# Setting the density of TaNbVN3 (Pm) by varying the biaxial strain in the (100) plane

The biaxial strain in the (100) plane at which the density of TaNbVN3 (Pm) reaches 9.74 g/cm³, within 0.03 g/cm³, is sought by calculations with PBE in VASP 6.6.1. No settings other than -2.4, -1.2, 0, +1.2 and +2.4 % were considered in the runs.

The first calculation, at 0 %, results in 9.91 g/cm³.

So far the value is too high. +1.2 % is tried next, since stretching a crystal usually lowers its density. It gives 9.74 g/cm³. This result lies within the tolerance, so no further runs are made.